The aim is to find which of 10 crystals of space group P3m1 that contain selenium has a minimum direct gap of 0.27 eV, to within 0.02 eV. The minimum direct gap is calculated with rev-vdW-DF2 in VASP 6.6.1, one candidate at a time.

The following table lists the volume per atom of the candidates, drawn from calculations carried out earlier.

```json
[
  {"candidate": "W3MoTe4Se4", "volume per atom (Å³)": 22.9},
  {"candidate": "ScInSe3", "volume per atom (Å³)": 26.8},
  {"candidate": "W4Se5S3", "volume per atom (Å³)": 19.6},
  {"candidate": "WMo2Se2S4", "volume per atom (Å³)": 18.7},
  {"candidate": "WMo3Se7S", "volume per atom (Å³)": 20.2},
  {"candidate": "Sc3GeSbSe7", "volume per atom (Å³)": 24.5},
  {"candidate": "ZrHfSnSe6", "volume per atom (Å³)": 25.5},
  {"candidate": "Hf2SeS3", "volume per atom (Å³)": 23.0},
  {"candidate": "Zr2HfSe3S3", "volume per atom (Å³)": 23.6},
  {"candidate": "Ga8Te3Se5", "volume per atom (Å³)": 27.1}
]
```

For crystals of space group P3m1 that contain selenium, previous results indicate that the volume per atom and the minimum direct gap tend to move in opposite directions, a larger volume per atom mostly accompanying a smaller minimum direct gap. The next candidate is chosen with this in mind.

For W4Se5S3, the first candidate, the minimum direct gap comes out at 1.02 eV. Since the result exceeds the target, Ga8Te3Se5 is chosen next for its larger volume per atom of 27.1 Å³. Its value is 0.27 eV. This crystal matches the target within the tolerance and is the one sought.